**Which biaxial strain in the (0001) plane gives Sb2Te3 (R-3m) the wanted density**

Here is how I found the biaxial strain in the (0001) plane at which Sb2Te3 (R-3m) has a density of 6.524 g/cm³, to within 0.004 g/cm³. All runs were done with PBE+D3(BJ) in CP2K. Runs are possible only at -0.5, 0, +0.5 and +1 %, so that is the set of settings to choose from.

The first run, at 0 %, gave 6.491 g/cm³.

Since the value was too low and stretching a crystal usually lowers its density, the sensible next step was −0.5 %. It gave 6.521 g/cm³.

Since this lies within the tolerance, the search was complete after two runs.